For NiPdPt2Si4 (Pm), a lattice parameter c of 5.989 Å is wanted, within 0.006 Å. The pressure that gives it is found from MACE-MPA-0 calculations in MACE. The runs are limited to 0, 4, 8, 12 and 16 GPa.

At 0 GPa, a first value of 6.051 Å is obtained. The present value is too high. The side to search is set by a known relation: pressure usually shortens the lattice parameters. Accordingly 8 GPa is used. It yields 5.985 Å. The result is close enough to 5.989 Å, and the search is complete.